At which pressure does the Fermi velocity of Au (fcc) reach 13.427 ×10⁵ m/s, within 0.010 ×10⁵ m/s? Calculations with PBE+D3 in VASP should answer this. The choice is limited to 0, 2, 4 and 8 GPa. Settings in between can't be run.

The first run, at 4 GPa, gives 13.543 ×10⁵ m/s.

That is too high. One run alone does not tell which way to go, so the next is at 2 GPa. It gives 13.484 ×10⁵ m/s.

The linear estimate from the last two runs is about 0.1 GPa. The closest available setting is 0 GPa, and it gives 13.421 ×10⁵ m/s.

Good enough. The search is finished.